Question: which of the 11 crystals of space group Pm-3n that contain molybdenum has a formation energy of -0.25 eV/atom, within 0.01 eV/atom? The formation energy is calculated with PBEsol in Quantum ESPRESSO 7.5, one candidate at a time. Values of mean nearest-neighbour distance from earlier calculations are as follows.

```
candidate  mean nearest-neighbour distance (Å)
AlMo3                                     2.53
CoMo3                                     2.48
AgMo3                                     2.56
IrMo3                                     2.54
W3Mo                                      2.58
TiMo3                                     2.57
Mo3Si                                     2.50
ReMo3                                     2.55
PtMo3                                     2.55
Mo3Ge                                     2.52
GaMo3                                     2.53
```

For crystals of space group Pm-3n that contain molybdenum, earlier results indicate that mean nearest-neighbour distance and formation energy mostly rise together: a larger mean nearest-neighbour distance usually means a higher formation energy. The next candidate is picked on this basis. First candidate: TiMo3, with a formation energy of 0.00 eV/atom. Since the last result is too high, the next candidate has a smaller mean nearest-neighbour distance: AlMo3, at 2.53 Å, giving -0.24 eV/atom. The target is -0.25 eV/atom, and this crystal meets it. Total: two runs.